At which strain along [1-100] under uniaxial stress does the mean nearest-neighbour distance of Ga4Se3S (P3m1) reach 2.4420 Å, within 0.0004 Å? PET-OMat-S+D3(BJ) calculations in UPET 0.3.1 answer this. Calculations are available only at the following settings: -1, 0, +1 and +2 %.

The search begins at +2 %, with a result of 2.4432 Å.

The result is too high, and because stretching a crystal usually moves its atoms apart, the next setting is +1 %. It yields 2.4418 Å. This meets the target of 2.4420 Å: +1 % gives 2.4418 Å, after two runs.